We look for the biaxial strain in the (110) plane that brings the band gap of Si5GeN8 (I-4) to 3.395 eV within 0.030 eV, calculating with PBE in VASP. The possible settings for a run are limited to 0, +1, +2 and +3 %, so the answer has to be found among these values.

The first run, at 0 %, gives 3.556 eV. The value obtained at the extreme setting used first is too high. This leaves only the settings on one side to be examined, beginning with +1 %, for which the calculation gives 3.386 eV.

The deviation from the target is now within the tolerance. The search therefore ends after two runs. Interpolation between the calculated points suggests that 3.395 eV is met exactly at about +0.95 %.